### MoTe2 (P6_3/mmc): finding the number of layers that gives a chosen minimum direct gap

We seek the number of layers at which the minimum direct gap of MoTe2 (P6_3/mmc) comes to 1.082 eV, within 0.004 eV. Each run is a calculation with rev-vdW-DF2 in VASP 6.6.1. Calculations can be run only at the settings 1, 2, 3 and 4 layers.

Starting at 3 layers, we obtain 1.061 eV. This is too low. One run does not show which way to go, so a second run follows at 4 layers. It gives 1.048 eV.

That step took the result in the wrong direction. At 2 layers, on the opposite side, the value is 1.081 eV. The tolerance is satisfied. The search therefore ends.